Crystals that contain titanium screened by shear modulus

Starting from 13 crystals that contain titanium, candidates were calculated one by one with PET-OMat-S in UPET to find one with a shear modulus of 43.4 GPa, within 2.0 GPa. Before the search, the formation energy of each candidate was already known from earlier calculations:

```
candidate      structure  formation energy (eV/atom)
HfTiSi4             Amm2                       -0.55
ScTiN2              P4mm                       -1.85
TiNbMo2             C2/m                       -0.06
TiCo2Mo             Cmmm                       -0.11
Ti2V2CN            I-4m2                       -0.80
Zr2HfTi4TaSi8         Cm                       -0.77
TiZnNiCu            P4mm                       -0.23
Ti2TaAl2W3            C2                       -0.14
Ti3Co2NiSi3         Amm2                       -0.78
ZrTiTa2Co8          P3m1                       -0.26
TiAl2               Cmmm                       -0.44
ZrTi3Si2Ge2           Pm                       -0.70
TiCoNi2Si8          Cmmm                       -0.25
```

Candidates were chosen using a trend seen in earlier results for crystals that contain titanium, where a higher formation energy mostly came with a lower shear modulus.

The search began with ZrTiTa2Co8, whose shear modulus came out as 84.3 GPa.

Since the value was too high, TiNbMo2 was calculated next, as its formation energy of -0.06 eV/atom was higher. The result was 42.3 GPa.

The search ended here, since this crystal was the one being looked for.